Which biaxial strain in the (001) plane brings the mean nearest-neighbour distance of Ba2ZnHgO4 (P4/mmm) to 2.1798 Å? We accept results within 0.0020 Å. Each run is done with SIESTA 5.4.2 at the PBE+D3 level. Only the settings -2, -1, 0, +1 and +2 % are available for runs.

The search begins at 0 %, with a result of 2.1869 Å. The last result is too high. The relevant physics is that stretching a crystal usually moves its atoms apart. -1 % lies on the side this suggests. Its result is 2.1794 Å. That is close enough to 2.1798 Å. We stop after two runs. Interpolated between the runs, the setting for exactly 2.1798 Å is about -0.95 %.